Setting the in-plane stress of Ge2SnSe3 (Cm) by variation of biaxial strain in the (001) plane

Task: find the biaxial strain in the (001) plane at which Ge2SnSe3 (Cm) has an in-plane stress of −0.6 GPa (tolerance 0.1 GPa). Calculations are run with SevenNet-0 in SevenNet. Runs are possible only at the following settings: -1.6, -0.8, +0.8 and +1.6 %.

At +0.8 %, 0.3 GPa is obtained.

Because more stretching needs more tensile stress, and the value obtained so far is too high, the search was moved to −1.6 %. This run gave −0.6 GPa. The value is within the tolerance, and the search was stopped here, after two runs.